We want the biaxial strain in the (001) plane at which TaWMo2 (P2/m) has a volume per atom of 16.244 Å³. A deviation of up to 0.040 Å³ is acceptable. The calculations use EAM in LAMMPS. Only the settings -2, -1, 0, +1 and +2 % are open to us.

The search starts at +2 %, which gives 16.601 Å³. So far the value is too high. We know that stretching a crystal usually gives it more volume. The search therefore moves to +1 %. The result is 16.409 Å³. Draw a straight line through the last two results. It meets the target near +0.1 %. We run the nearest setting, 0 %, and get 16.225 Å³. That result is close enough to the target of 16.244 Å³. The search stops here.